Calculations with PBEsol in ABINIT serve to locate the strain along [001] under uniaxial stress at which Cd2Sb2O7 (Fd-3m) reaches a minimum direct gap of 0.631 eV, within 0.008 eV. Only the settings 0, +1, +2 and +3 % were available for the runs.

A first run is made at 0 % and gives 0.689 eV. With the first setting already at the limit of the range and its result too high, every remaining candidate lies on one side. Next in line is +1 %, with a result of 0.652 eV. From a linear estimate through the last two runs, the target lies near +1.6 %, so the next run is at +2 %, the closest setting available. It gives 0.612 eV. Since the target of 0.631 eV falls between the results for +1 % and +2 %, and no setting lies between these two, no run can meet the tolerance. Setting +2 % gives the closest value, 0.612 eV. Interpolating linearly, the target would be reached at about +1.5 %.

In the table below, the runs described so far are listed in the order in which they were carried out.

\begin{tabular}{lr}
\hline
strain (\%) & minimum direct gap (eV) \\
\hline
0 & 0.689 \\
1 & 0.652 \\
2 & 0.612 \\
\hline
\end{tabular}